Goal: a volume per atom of 16.376 Å³ for Sr2PdO3 (Immm), within 0.040 Å³, by choosing the biaxial strain in the (001) plane. Method: PBE, run in CP2K. Runs are available only at 0, +1.2, +2.4 and +3.6 %.

First run: at 0 %, the result is 15.778 Å³. So far the value is too low. We know that stretching a crystal usually gives it more volume. The search therefore moves to +1.2 %. The result is 16.071 Å³. By a linear estimate, the target lies at about +2.4 %. The nearest setting available is +2.4 %, which yields 16.368 Å³. This meets the target within the tolerance. The search took three runs.